I searched 10 sheets that contain indium for an electron affinity of 5.133 eV, allowing 0.050 eV either way, calculating one candidate at a time with rev-vdW-DF2 in VASP 6.6.1.

From earlier calculations I already have the mean nearest-neighbour distance of every candidate. They are listed here:

| candidate | form | mean nearest-neighbour distance (Å) |
|---|---|---|
| GaIn3Se3S | single layer | 2.559 |
| InBr | 2 layers | 3.026 |
| InSe | single layer | 2.669 |
| GaInS3 | 2 layers | 2.349 |
| AlIn2Se3 | 2 layers | 2.515 |
| MgIn2Se4 | 2 layers | 2.596 |
| In2SbCl | single layer | 2.898 |
| In2Te5 | single layer | 2.836 |
| Ga3In3Se4S2 | 2 layers | 2.497 |
| InS | 2 layers | 2.542 |

In my earlier results for sheets that contain indium, those with a larger mean nearest-neighbour distance mostly have a smaller electron affinity. I used this to guide the choice, but only within sheets that contain indium.

For the first candidate, GaIn3Se3S, I obtained 4.751 eV.

The result was below the target, so the next run was Ga3In3Se4S2, with its smaller mean nearest-neighbour distance of 2.497 Å. It gave 4.747 eV.

Here Ga3In3Se4S2 went the wrong way, contrary to the rule of thumb. Clearly more than the mean nearest-neighbour distance matters, and I went on from there. To bring the value up, I turned to a crystal with a smaller mean nearest-neighbour distance. That was GaInS3, at 2.349 Å, which gave 5.100 eV.

The value is close enough to 5.133 eV, so this crystal is the one I wanted, found after three runs.